### Looking among crystals that contain indium for one with the wanted band gap

The question here is which of 12 crystals that contain indium has a band gap of 1.127 eV, within 0.060 eV. The band gap is calculated with RPBE in GPAW, one candidate at a time. The structures used here come from an earlier relaxation with r2SCAN, not with the method used for these values.

The table below gives the known mean atomic mass of each candidate.

| candidate | mean atomic mass (u) |
|---|---|
| GaInSb2 (R-3m) | 107 |
| GaInSbN (P3m1) | 80 |
| InS (rock salt) | 73 |
| InS (Pnma) | 73 |
| YIn4N5 (I4/m) | 62 |
| Al5In3As4P4 (P1) | 56 |
| Ba2In2O5 (Ima2) | 65 |
| InS (Pnnm) | 73 |
| Sr2In2O5 (Ima2) | 54 |
| In2O3 (Pnma) | 56 |
| InS (zinc blende) | 73 |
| AlGaIn2Sb4 (P-4m2) | 102 |

What helps here is that, for crystals that contain indium, earlier results show a higher mean atomic mass mostly going with a smaller band gap. I picked candidates on that basis. The first candidate was YIn4N5, with a band gap of 0.559 eV. That is too low, so the next candidate has a lower mean atomic mass: Sr2In2O5, with 54 u. It gave 1.140 eV. Since that is close enough to 1.127 eV, this crystal is the one the search was meant to find, and the search ends after two runs.